The volume per atom of Si3GeO8 (P2/m) depends on the strain along [100] under uniaxial stress. We look for the setting that gives 8.45 Å³, within 0.01 Å³. Each run uses PET-OMat-S in UPET. Only a fixed set of settings is available: -3.6, -2.4, -1.2 and 0 %.

The first run, at -3.6 %, gives 8.31 Å³. Here stretching a crystal usually gives it more volume. Our result is too low, so -2.4 % is the sensible next step. It yields 8.35 Å³. The linear estimate from the last two runs is about +0.6 %. The nearest setting we can use is 0 %. The result is 8.45 Å³. The result is within the tolerance, so no further run is needed.